**Setting the mean nearest-neighbour distance of In2TeSe (P-6m2) by varying the biaxial strain in the (0001) plane**

At which biaxial strain in the (0001) plane does the mean nearest-neighbour distance of In2TeSe (P-6m2) reach 2.7400 Å, within 0.0020 Å? Runs with r2SCAN+D3(BJ) in VASP 6.6.1 answer this. The choice is limited to 0, +1.5, +3 and +4.5 %, since calculations are possible at these settings and at no others.

First, +3 %: the run gives 2.7644 Å.
It is known that stretching a crystal usually moves its atoms apart. Because the current value is too high, the next run used +1.5 % and obtained 2.7519 Å.
Drawing a straight line through the last two results puts the target near +0.1 %. The run at 0 %, the nearest setting, gives 2.7393 Å.
This is within the tolerance. The search is complete after three runs.